Calculations with rigid-ion Morse in LAMMPS are used to determine the strain along [001] under uniaxial stress at which the volume per atom of BaSnO3 (cubic perovskite) comes to 13.97 Å³, within a tolerance of 0.01 Å³. The settings available for the runs are limited to -1.5, -1, -0.5 and 0 %.

The first run, at -0.5 %, gives 14.01 Å³. The result up to this point is too high. It is known that stretching a crystal usually gives it more volume, so the setting has to be shifted accordingly, and with -1 % the calculation gives 13.98 Å³. The result is close enough to the target value of 13.97 Å³ to fall within the tolerance, and the search is complete after two runs.